Our question: at what pressure does the mean nearest-neighbour distance of MgPbSe2 (I4/mcm) reach 2.8130 Å, within 0.0020 Å? We answer it with PBE calculations in CP2K 2026.2. The available settings are 0, 1, 2 and 4 GPa. No values in between can be computed here.

We begin with a run at 2 GPa. It returns 2.7864 Å. So far the value is too low. Since pressure usually brings the atoms closer together, the search moves to 0 GPa. That run gives 2.8123 Å. This is close enough to the target of 2.8130 Å. We stop here.